# Density among crystals that contain cadmium

The search looks among 13 crystals that contain cadmium for one with a density of 5.57 g/cm³ ± 0.10 g/cm³. Candidates are calculated one by one with PET-OMat-S in UPET. The mean atomic mass of each candidate is already known and listed below.

| candidate | structure | mean atomic mass (u) |
|---|---|---|
| In2CdS4 | spinel | 67 |
| ZnCd3Se3S | R3m | 84 |
| Mg2CdCuO4 | Pm | 36 |
| CaZnCd2O4 | Pm | 49 |
| Sr2CdP2 | Ibam | 70 |
| TiCdBi2 | R-3m | 145 |
| Ba3Cd2As4 | C2/m | 104 |
| Mg2Cd2Te3Se | C2 | 92 |
| CaCdO2 | P4/mmm | 46 |
| Sr2Cd5Pd5 | P-6m2 | 106 |
| CdPbSe2 | P4/mmm | 119 |
| CdZnS2 | R3m | 60 |
| MgZn2CdSeS3 | Cm | 55 |

Earlier results for crystals that contain cadmium show that those with a higher mean atomic mass mostly have a higher density. This guides the choice of candidates. For Sr2Cd5Pd5, the first candidate, the density comes out at 7.92 g/cm³. Above target, so the search moves to CdZnS2, with a lower mean atomic mass (60 u), and obtains 4.35 g/cm³. Joining the last two results by a straight line gives a mean atomic mass of roughly 76 u. Among those left, Sr2CdP2 is nearest at 70 u. It yields 4.19 g/cm³. The result for Sr2CdP2 moved away from the target, against the rule of thumb, so the mean atomic mass is not all that counts. The search continues. Since the value is below the target, the next candidate has a higher mean atomic mass: Mg2Cd2Te3Se at 92 u, giving 4.56 g/cm³. Below target, so the search moves to Ba3Cd2As4, with a higher mean atomic mass (104 u), and obtains 5.63 g/cm³. With this result the crystal in question is found, after five runs.